For Ge (diamond), the aim is a density of 5.229 g/cm³, within 0.005 g/cm³. The question is what strain along [110] under uniaxial stress gets there, and PBEsol calculations in Quantum ESPRESSO answer it. Not every setting is open to calculation. Runs can be carried out at -1, 0, +1 and +2 % only.

At -1 %, the starting point, the result is 5.320 g/cm³. The result so far is too high, and physics points the way: stretching a crystal usually lowers its density. Moving accordingly to +1 % gives 5.258 g/cm³.

The last two points, joined by a straight line, suggest about +1.9 %. Taking the nearest setting, +2 %, the result is 5.226 g/cm³. That is within the tolerance, so the search ends after three runs.

The table that follows gathers every run in this search, from first to last.

\begin{tabular}{lr}
\hline
strain (\%) & density (g/cm³) \\
\hline
-1 & 5.320 \\
1 & 5.258 \\
2 & 5.226 \\
\hline
\end{tabular}